This search goes through 14 films that contain silver to find one whose surface energy is 1.085 J/m², within 0.030 J/m². Candidates are run one at a time with EAM in LAMMPS. The table below lists the mean nearest-neighbour distance of every candidate, as known from earlier calculations.

| candidate | crystal structure | film | mean nearest-neighbour distance (Å) |
|---|---|---|---|
| Al3Ag(11-20) | P-6m2 | 7.2 Å | 2.76 |
| Ni2AgAu(010) | C2/m | 5.5 Å | 2.53 |
| Al5Ag(100) | C2/m | 21.0 Å | 2.84 |
| AlAg3(100) | I4/mmm | 8.0 Å | 2.83 |
| AgAu2Pt3(100) | C2 | 4.6 Å | 2.63 |
| Cu6Ag(001) | C2/m | 11.5 Å | 2.54 |
| Ag2Pt3(001) | C2/m | 9.0 Å | 2.72 |
| Al2CuAg2(001) | C2/m | 4.6 Å | 2.72 |
| Cu2Ag3(101) | P4/nmm | 11.2 Å | 2.66 |
| Mg2Ag5(001) | C2/m | 19.8 Å | 2.87 |
| Co2Ag(110) | I4/mmm | 7.5 Å | 2.50 |
| AgW2(11-20) | CdI2 type | 11.6 Å | 2.74 |
| Al5NiAg2(110) | Pmm2 | 9.3 Å | 2.73 |
| Al2CuAg(11-20) | R3m | 4.3 Å | 2.65 |

Among films that contain silver, a larger mean nearest-neighbour distance has mostly gone with a lower surface energy in earlier results, and the search uses this to choose the next candidate. Our first calculation, for AgW2(11-20), gives a surface energy of 1.716 J/m². The target lies below this result, so the search continues with Mg2Ag5(001), which has a larger mean nearest-neighbour distance of 2.87 Å. It yields 0.907 J/m². A linear estimate based on the last two results points to a mean nearest-neighbour distance of about 2.84 Å. The nearest candidate still available is Al5Ag(100), with 2.84 Å. It gives 0.980 J/m². Drawing a straight line through the last two results, we expect the target near a mean nearest-neighbour distance of 2.80 Å. The closest remaining candidate is AlAg3(100) at 2.83 Å, which gives 0.995 J/m². Too low, so we choose a smaller mean nearest-neighbour distance. The next candidate is Al3Ag(11-20) (2.76 Å), which gives 1.082 J/m². Since this matches 1.085 J/m² within the tolerance, the search ends with this crystal.